At what pressure does the volume per atom of Co2Pt3Si10 (I4/mmm) come to 14.11 Å³, within 0.03 Å³? Calculations with PET-MAD-S 1.6 in UPET answer this. The available settings are limited to 0, 1.5, 3, 4.5 and 6 GPa.

The first run, at 0 GPa, gives 14.51 Å³.

Our current value is too high, and pressure lowers the volume per atom. The search therefore moves to 1.5 GPa, which gives 14.37 Å³.

A straight line through the last two runs reaches the target at about 4.3 GPa. The nearest setting available is 4.5 GPa, which gives 14.11 Å³.

This is close enough to the target, and no further runs are needed.